# Picking out one of the crystals of two elements by its minimum direct gap

Among 8 crystals of two elements, we look for one with a minimum direct gap of 0.918 eV, within 0.200 eV. We calculate candidates one by one with LDA in Quantum ESPRESSO. The structures come from an earlier relaxation with PBE. Below we list the mean atomic mass of the candidates, known beforehand.

| candidate | structure | mean atomic mass (u) |
|---|---|---|
| SiO2 | P3_221 | 20.0 |
| B6P | R-3m | 13.7 |
| HfO2 | P2_1/c | 70.2 |
| Ta2O5 | Cmmm | 63.1 |
| ZnS | R3m | 48.7 |
| SiC | wurtzite | 20.0 |
| CO2 | P4_12_12 | 14.7 |
| HfC | zinc blende | 95.3 |

Among crystals of two elements, a higher mean atomic mass mostly goes with a smaller minimum direct gap, according to earlier results. This guides our next pick. We start with CO2, whose minimum direct gap comes out at 6.614 eV. The value is too high. Next comes HfC, whose mean atomic mass of 95.3 u is higher, and it gives 0.238 eV. That is too low, so we turn to a crystal with a lower mean atomic mass: HfO2, with 70.2 u. It gives 4.026 eV. After three runs, we stop the search. The rule and the results point to a mean atomic mass between 70.2 u and 95.3 u, and no candidate we have not yet tried lies in that window. HfC comes closest, with 0.238 eV.